Searching among crystals of four elements for a chosen band gap

Among 16 crystals of four elements, I looked for one with a band gap of 1.65 eV within 0.08 eV, calculating the band gap with PBEsol in the unnamed code for one candidate at a time.

Table 1 lists the formation energy of each candidate, taken from earlier calculations.

| candidate | formation energy (eV/atom) |
|---|---|
| YNbCd2O6 (Fm-3m) | -1.926 |
| AlGa3As2P2 (P-1) | -0.225 |
| KLaSn2O6 (P4/mmm) | -2.199 |
| PdPt5Si5Ge (Pmm2) | -0.616 |
| YScAg2S4 (Cmm2) | -1.318 |
| AlInB2P4 (Amm2) | -0.090 |
| TiAlCuW (F-43m) | 0.092 |
| Ga4Bi2AsP (Cm) | -0.058 |
| Ti2Co3PtIr2 (C2/m) | -0.517 |
| TaNbV2O10 (Pm) | -2.533 |
| PdPtSiGe (Pm) | -0.606 |
| Ba2ZrSnO6 (Fm-3m) | -2.871 |
| Pb4TeSe2S (P3m1) | -0.342 |
| Ba2VAlO6 (Pmm2) | -2.845 |
| NaYSeS (Cm) | -1.807 |
| BaHfIn2O6 (P4/mmm) | -1.829 |

Earlier results for crystals of four elements show that those with a higher formation energy mostly have a smaller band gap. I used this trend to guide the choice of candidates.

The search opened with TiAlCuW, which yielded 0.00 eV.

This is too low, so I turned to a crystal with a lower formation energy: YScAg2S4, whose formation energy is -1.318 eV/atom. It gave 0.99 eV.

Drawing a straight line through the two most recent points, I expect the target at a formation energy of roughly -2.258 eV/atom. I therefore calculated KLaSn2O6, whose formation energy of -2.199 eV/atom is the closest left, and obtained 1.49 eV.

A linear estimate from the last two results places the target near a formation energy of -2.481 eV/atom. The nearest remaining candidate is TaNbV2O10, with -2.533 eV/atom, which gave 1.65 eV.

With this result inside the tolerance, I identified this crystal as the one sought.